We determine, with r2SCAN in the unnamed plane-wave code, the share of In replaced by Al at which Y2Sc3In3N8 (Pmm2) attains a lattice parameter a of 3.292 Å to within 0.009 Å. Calculations are available only at 0, 33.3, 66.7 and 100 %.

Starting at 33.3 % gives 3.227 Å.

Too low, but the trend is not yet known. A second run at 100 % yields 3.112 Å.

Reversing direction to 0 % yields 3.293 Å.

This meets the target of 3.292 Å within tolerance, ending the search after three runs.

The complete sequence of runs is given in the following table.

| share replaced (%) | a (Å) |
|---|---|
| 33.3 | 3.227 |
| 100 | 3.112 |
| 0 | 3.293 |